The search covers 12 films that contain phosphorus. The goal is an ionisation energy of 5.33 eV, within 0.03 eV. Each candidate is calculated in turn with PBEsol in the unnamed plane-wave code.

For each candidate, the mean nearest-neighbour distance is already known from earlier calculations. The values follow.

```
candidate           crystal structure                    film  mean nearest-neighbour distance (Å)
Al2In3As2P3(11-20)                R3m                   8.2 Å                                2.443
CdGeAsP(11-20)                    R3m                   4.1 Å                                2.359
AlGa4As4P(010)                     Cm                   7.9 Å                                2.396
Al2InAsP2(11-20)                 P3m1                   6.0 Å                                2.387
AlGa2In2P5(010)                    Cm                   7.9 Å                                2.375
GaP(110)                            –  10 Å, P at the surface                                2.336
Al2Ga3SbP4(11-20)                 R3m                   3.9 Å                                2.324
GaInP2(110)                    Pmn2_1                  10.7 Å                                2.407
AlIn4Sb2P3(010)                    Cm                   8.5 Å                                2.520
AlGa3P2N2(010)                     Cm                   5.3 Å                                1.996
Sr2Au2AsP(11-20)                P-6m2                  11.0 Å                                2.679
Al3AsP2(010)                     Imm2                  11.7 Å                                2.360
```

Earlier results on films that contain phosphorus give a trend. Where the mean nearest-neighbour distance is larger, the ionisation energy is mostly lower. The choice of candidate follows it.

The first candidate is AlGa3P2N2(010). Its ionisation energy comes out at 5.40 eV.

The result lies above the target. Next is Al2Ga3SbP4(11-20), with a larger mean nearest-neighbour distance of 2.324 Å. It gives 5.53 eV.

This is a step away from the target, contrary to the rule of thumb. The mean nearest-neighbour distance of Al2Ga3SbP4(11-20) did not predict it well. The search continues. Since the value is too high, the search moves to a larger mean nearest-neighbour distance and takes Al2InAsP2(11-20) (2.387 Å), which yields 5.48 eV.

The linear estimate from the last two results is a mean nearest-neighbour distance of about 2.576 Å. Among the remaining candidates, AlIn4Sb2P3(010) is nearest, with 2.520 Å. The result is 5.03 eV.

A linear estimate from the last two results gives a mean nearest-neighbour distance of about 2.431 Å. The nearest remaining candidate is Al2In3As2P3(11-20), with 2.443 Å. Its result is 5.33 eV.

This crystal matches the target. The search ends after five runs.